This search looks for the strain along [001] under uniaxial stress at which Zr2SiPbO8 (I-4m2) reaches a minimum direct gap of 4.61 eV, within 0.01 eV. I ran the calculations with PBE0@PBE in GPAW 26.7.0. All structures used here had first been relaxed with PBEsol. Only the settings 0, +0.8, +1.6 and +2.4 % are open to me for calculations.

Starting point: +2.4 %, result 4.55 eV. I started at the end of the available range and got a value that was too low. That leaves only the settings on one side, and I continued with +0.8 %, which gave 4.66 eV. From a straight line through the last two runs I expected the target near +1.53 %. The run at +1.6 %, the nearest setting, gave 4.61 eV. The result lies within the tolerance of the target, so no further runs are needed.